The question is which pressure brings the lattice parameter a of Au (fcc) to 4.0790 Å within 0.0030 Å. I calculate this with PBEsol in VASP. I can give results for 0, 2, 4 and 8 GPa only, since these are the settings at which runs are possible.

The run at 2 GPa comes first and gives 4.0655 Å.

Because pressure usually shortens the lattice parameters and the current value is too low, the next setting to try is 0 GPa. It gives 4.0806 Å.

It meets the target of 4.0790 Å within the tolerance, so I made no further runs.

Between the runs, interpolation gives about 0.21 GPa for exactly 4.0790 Å.